# Search for a specific band gap among crystals of space group Amm2

Among 10 crystals of space group Amm2, I looked for one with a band gap of 3.05 eV (within 0.09 eV), calculating candidates one by one with PBE in CP2K. Earlier calculations provide the mean nearest-neighbour distance for every candidate, as shown in the following table.

```
candidate     mean nearest-neighbour distance (Å)
KTiSn2O6                                    2.033
K6SbPTe8                                    2.971
PdPt5Ge3                                    2.533
LaNbGe2O6                                   1.947
Zr2In3Au3                                   2.958
Ca3Ti2SnO9                                  1.994
SrCaTi2O6                                   2.022
Ga4Au4TeSe6S                                2.444
GaIn3As2P2                                  2.541
W2Mo2Si5Ge3                                 2.627
```

Earlier results for crystals of space group Amm2 show that those with a larger mean nearest-neighbour distance mostly have a smaller band gap, and this is used to guide the choice of candidates. The calculation for K6SbPTe8, the first candidate, gives 0.17 eV. Too low, so KTiSn2O6 was next, as its mean nearest-neighbour distance of 2.033 Å is smaller. The result was 0.00 eV. Contrary to the expected trend, KTiSn2O6 took the result further from the target. The mean nearest-neighbour distance alone does not decide the outcome. Since the result is below the target, I chose a crystal with a smaller mean nearest-neighbour distance, namely LaNbGe2O6 (1.947 Å), which gave 3.08 eV. That matches the target of 3.05 eV, so this crystal is the one looked for.